# Finding the pressure that gives Ti2GeSnO8 (P3) a chosen mean nearest-neighbour distance

Using MACE-MPA-0 in MACE, we search for the pressure at which the mean nearest-neighbour distance of Ti2GeSnO8 (P3) comes to 1.7888 Å, allowing a deviation of 0.0010 Å. The calculations cover only the settings 0, 1.5, 3 and 6 GPa.

A first calculation at 0 GPa returns 1.8000 Å.

The value so far is too high. Since pressure usually brings the atoms closer together, the next run moves to 1.5 GPa, which gives 1.7933 Å.

The last two runs, joined by a straight line, point to roughly 2.5 GPa. We choose 3 GPa, the nearest available setting, and find 1.7883 Å.

With this value inside the tolerance, the search stops. It takes three runs in all.

The table that follows records each of these runs, arranged in the order in which they took place.

| pressure (GPa) | mean nearest-neighbour distance (Å) |
|---|---|
| 0 | 1.8000 |
| 1.5 | 1.7933 |
| 3 | 1.7883 |